### Matching a density specification within crystals of four elements

Target: a density of 7.353 g/cm³, within 0.200 g/cm³, among 10 crystals of four elements. Each candidate is calculated in turn with PBE in SIESTA 5.4.2. Listed below is the mean atomic mass of each candidate, known in advance.

| candidate | structure | mean atomic mass (u) |
|---|---|---|
| MgZnSiO4 | Imma | 26 |
| CoPdSiGe | Pmn2_1 | 67 |
| TiTa2NbO8 | Cmmm | 53 |
| BaTi2SnO6 | Fm-3m | 45 |
| PdPt2RuGe4 | Pm | 111 |
| LaInTeS | R3m | 103 |
| TaVCN | P3m1 | 64 |
| YSc2In2N5 | R-3m | 48 |
| Hf2ZnHgO6 | R3 | 72 |
| Li2NiAg4Pt | R-3m | 87 |

As earlier results for crystals of four elements show, a higher mean atomic mass usually means a higher density. Candidates are chosen with this in mind.

The first candidate is CoPdSiGe, and its density comes out as 7.751 g/cm³. With the result too high, the search moves to TaVCN, whose mean atomic mass is 64 u, a lower value. It yields 10.470 g/cm³. The result for TaVCN moved away from the target, against the rule of thumb, so mean atomic mass is not all that counts. The search continues. Next, BaTi2SnO6, picked for its lower mean atomic mass of 45 u because the last value was too high. It returns 5.872 g/cm³. On a linear estimate, the target corresponds to a mean atomic mass of about 51 u. Running TiTa2NbO8, the closest remaining candidate at 53 u, gives 7.429 g/cm³. The crystal meets the requirement, so no further candidates are checked. Total: four runs.